At what share of P replaced by As does the formation energy of GaPO4 (P3_121) come to -1.9675 eV/atom, within 0.0300 eV/atom? To find out, calculations were run with PBEsol in the unnamed plane-wave code. Calculations are available only at the settings 0, 33.3, 66.7 and 100 %.

A first calculation at 100 % gives a value of -1.5313 eV/atom.

First run: extreme setting, value too high. Only the settings on one side remain, so 33.3 % comes next. Result: -1.9598 eV/atom.

Since this value is within the tolerance of the target value, no further runs are needed.